Band gap screening of crystals that contain gallium against a target value

Using VASP with PBE+D4, the band gap is calculated for candidates from 9 crystals that contain gallium, one at a time, until one reaches 0.6 eV within 0.1 eV. Note on method: the structures were relaxed with PBE+D3(BJ) ahead of, and independently of, the calculations reported here.

Each candidate's mean atomic mass is known beforehand and is given in the table below.

| candidate | mean atomic mass (u) |
|---|---|
| GaSe (P6_3/mmc) | 74 |
| Al2Ga4Tl6Se9S3 (Cm) | 99 |
| AlGaTeSe (Pm) | 76 |
| GaTe (P6_3/mmc) | 99 |
| Ga2TeSe (R3m) | 87 |
| GaS (P-6m2) | 51 |
| Al4Ga2Tl6Se9S3 (Cm) | 95 |
| Ga3InSe4 (P3m1) | 80 |
| GaInS2 (R3m) | 62 |

For crystals that contain gallium, previous results indicate that the band gap is mostly smaller where the mean atomic mass is higher, and the search makes use of this. The search starts with GaS, which gives 1.5 eV. This is too high, so a crystal with a higher mean atomic mass comes next: Ga2TeSe, whose mean atomic mass is 87 u. It gives 0.3 eV. The value falls short of the target, so the next candidate should have a lower mean atomic mass. GaSe, at 74 u, gives 0.8 eV. A straight line through the two most recent results gives an estimated mean atomic mass of 79 u for the target. Ga3InSe4, whose mean atomic mass of 80 u is the nearest available, gives 0.6 eV. That matches the target of 0.6 eV to within tolerance, so this crystal is the one sought, found after four runs.